At which pressure does the volume per atom of Ti (hcp) come to 16.936 Å³, within 0.090 Å³? Calculations with MEAM in LAMMPS 22 Jul 2025 are used to answer this. Calculations are available only at the following settings: 0, 5, 10 and 15 GPa.

Starting at 10 GPa, the result is 16.290 Å³. The next run uses 5 GPa and gives 16.886 Å³. This choice follows from the value so far being too low, since pressure lowers the volume per atom. This value is acceptable, being within the tolerance, and the search concludes with two runs in all.